Among 12 crystals of space group Immm that contain boron, I looked for one with a density of 5.453 g/cm³, give or take 0.200 g/cm³. Each candidate was calculated separately with PET-MAD-S 1.6 in UPET 0.3.1. For each candidate, the mean atomic mass is already available:

| candidate | mean atomic mass (u) |
|---|---|
| Al2BN3 | 18 |
| Co2MoB4 | 37 |
| ZrHfB4 | 52 |
| NbVB4 | 31 |
| Sc2InB2N5 | 30 |
| WB4 | 45 |
| Ta3B4 | 84 |
| V3B4 | 28 |
| MgHfB4 | 41 |
| MoB4 | 28 |
| MgTiB4 | 19 |
| Cr3B4 | 28 |

The earlier results for crystals of space group Immm that contain boron point to a trend: a higher mean atomic mass mostly goes along with a higher density. That's what guides the choice here. I started with NbVB4, which gives 6.044 g/cm³. Since the result is above the target, I picked a crystal with a lower mean atomic mass, V3B4 with 28 u, and got 5.517 g/cm³. It's within the tolerance, so this is the one. Total: two runs.